### Biaxial strain in the (0001) plane and the mean nearest-neighbour distance of Si5GeN8 (R-3m)

The biaxial strain in the (0001) plane required for Si5GeN8 (R-3m) to have a mean nearest-neighbour distance of 1.8595 Å, within a tolerance of 0.0010 Å, is found through a series of GFN1-xTB calculations in tblite. Calculations are available only at the settings 0, +0.8, +1.6 and +2.4 %.

The search begins at 0 %, where the result is 1.8522 Å. It is known that stretching a crystal usually moves its atoms apart. As the result so far is too low, the search moves to +1.6 %, where the value is 1.8675 Å.

The last two runs, joined by a straight line, point to roughly +0.76 %. At +0.8 %, the closest setting that can be used, the result is 1.8598 Å. This meets the target: at +0.8 %, the value is 1.8598 Å. The search took three runs.

The runs described above are listed below in the order in which they were performed.

```json
[
  {"strain (%)": 0, "mean nearest-neighbour distance (Å)": 1.8522},
  {"strain (%)": 1.6, "mean nearest-neighbour distance (Å)": 1.8675},
  {"strain (%)": 0.8, "mean nearest-neighbour distance (Å)": 1.8598}
]
```